**Effective hole mass across single layers: finding a match to the target**

The search covers 10 single layers, looking for an effective hole mass of 0.537 mₑ within 0.040 mₑ, and each candidate is calculated individually with PBEsol+D3(BJ) in GPAW. The geometries used here come from an earlier relaxation with PBE+D3(BJ). The table below lists the minimum direct gap for each candidate, taken from earlier calculations.

```
candidate	minimum direct gap (eV)
Bi2SeS2	1.381
Bi2Sb4Te3Se6	1.103
Sb2Te2O	1.032
TeO2	2.541
Sn3SeS5	1.109
CaBiS2F	0.668
As2S3	2.200
SbAsI6	2.133
InTe	1.613
Bi2Sb4Te6Se3	1.046
```

In earlier results for single layers, those with a larger minimum direct gap have mostly had a larger effective hole mass as well, and this guides the choice here.

As2S3 was calculated first and gives an effective hole mass of 1.091 mₑ.

As the result lies above the target, the search continues with InTe, where the minimum direct gap is smaller at 1.613 eV, and obtains 3.400 mₑ.

For InTe the value went the wrong way despite the rule of thumb, which shows that the minimum direct gap alone does not decide the outcome. Even so, the search goes on. Being too high, this calls for a candidate with a minimum direct gap that is smaller. CaBiS2F, at 0.668 eV, gives 0.083 mₑ.

As the result lies below the target, the search continues with Sb2Te2O, where the minimum direct gap is larger at 1.032 eV, and obtains 0.506 mₑ.

This crystal fits the requirement, so no further candidates need to be checked.